Aim: among 13 crystals that contain aluminium, find one with an effective electron mass of 0.53 mₑ, within 0.05 mₑ. Candidates are calculated one by one with LAK in VASP 6.6.1. All crystal structures had been relaxed with another method, r2SCAN, before these runs.

The minimum direct gap of every candidate is known from earlier calculations and listed below.

| candidate | structure | minimum direct gap (eV) |
|---|---|---|
| ScAlIn2N4 | I-4 | 2.6 |
| Al3InSb2P2 | R3m | 1.2 |
| CdAl2O4 | spinel | 3.6 |
| Sc2Al3B3N8 | Pm | 2.8 |
| AlIn5As6 | Cm | 0.9 |
| AlAg2BS4 | I-4 | 3.1 |
| LaAl2BiO6 | P4/mmm | 4.0 |
| SrAl2SnO6 | I-42m | 1.7 |
| GaAlAs2 | Cm | 1.8 |
| ZrAl2O5 | Cmcm | 5.5 |
| AlGa4P5 | R3m | 2.6 |
| LuYAl2O6 | P2_1/c | 3.7 |
| Al2InBN4 | Cm | 2.8 |

For crystals that contain aluminium, earlier results suggest that the effective electron mass is mostly larger where the minimum direct gap is larger, so the choice follows the minimum direct gap. First up is GaAlAs2, at 0.20 mₑ. The result is too low. Next comes Al2InBN4, whose minimum direct gap is larger (2.8 eV). It gives 0.30 mₑ. A straight line through the two latest results reaches the target at a minimum direct gap of about 5.1 eV. Next is ZrAl2O5, the closest left at 5.5 eV, giving 1.43 mₑ. Linear estimate: a minimum direct gap of about 3.3 eV. Nearest remaining candidate AlAg2BS4 (3.1 eV), result 0.33 mₑ. From the last two results, a straight line points to a minimum direct gap near 3.5 eV. CdAl2O4 is nearest among those left, with 3.6 eV, and gives 0.34 mₑ. To go up, the next choice is LaAl2BiO6, whose minimum direct gap of 4.0 eV is larger. It gives 0.46 mₑ. Outcome: none. By the search rule and the results so far, the minimum direct gap should lie between 4.0 eV and 5.5 eV. No remaining candidate has a minimum direct gap in that interval. The nearest value came from LaAl2BiO6 (0.46 mₑ).